The aim was to find, among 14 crystals of space group I4mm, a crystal whose bulk modulus equals 196.40 GPa to within 10.00 GPa. Each candidate was calculated in turn using MACE-MPA-0 in MACE.

Prior calculations have established the volume per atom of all the candidates, and we summarise them as follows.

```
candidate,volume per atom (Å³)
Zr2Ta3C2N3,11.543
TaNbVC3,10.695
Pt3IrSi4,14.340
Ca4SbPO,24.514
HfCrAlN3,9.915
PdPt3Si4,14.340
CoCuPt,13.114
Ta2VWSi6Ge2,14.333
BaSrNbO4,15.904
CoPt3Si4,13.749
Ca4BiAsO,25.545
Ca4SnAs,30.305
Co3IrRu,12.423
CoNiPd,12.580
```

Among crystals of space group I4mm, earlier results show that a larger volume per atom generally goes with a lower bulk modulus. This trend guided the choice of candidates.

We began with Ca4BiAsO, for which the bulk modulus was calculated to be 44.80 GPa.

To raise the value, a candidate with a smaller volume per atom was selected. BaSrNbO4, with 15.904 Å³, gave 99.31 GPa.

Since the value was too low, HfCrAlN3 was calculated next, its volume per atom of 9.915 Å³ being smaller. The result was 236.89 GPa.

Linear estimation from the two most recent results points to a volume per atom of about 11.678 Å³. Among the remaining crystals, Zr2Ta3C2N3, with 11.543 Å³, is closest and gave 311.26 GPa.

Against expectation, Zr2Ta3C2N3 took the value further from the target. The volume per atom therefore does not determine the outcome on its own, and the search proceeded. With the result above the target, the search moved to Pt3IrSi4, whose volume per atom is larger at 14.340 Å³, and obtained 195.84 GPa.

Pt3IrSi4, at 195.84 GPa, fulfils the criterion, and the search concluded after five runs.